## Finding the number of layers that gives ZrSeS (P3m1) a target band gap

The target is a band gap of 0.57 eV (within 0.01 eV) for ZrSeS (P3m1). Calculations with LDA in PySCF locate the required number of layers. Geometry relaxation had been carried out with r2SCAN+D3(BJ) before these calculations. Runs are available at 1, 2, 3 and 5 layers and at no intermediate values.

We start at 5 layers and obtain 0.48 eV. With the first run at an extreme setting falling short of the target, the search continues only toward the remaining side. At 2 layers, the value is 0.61 eV. The results at 2 layers and 5 layers bracket the target. At 3 layers, between them, the value is 0.57 eV. The result agrees with the target of 0.57 eV within the tolerance, and the search is complete.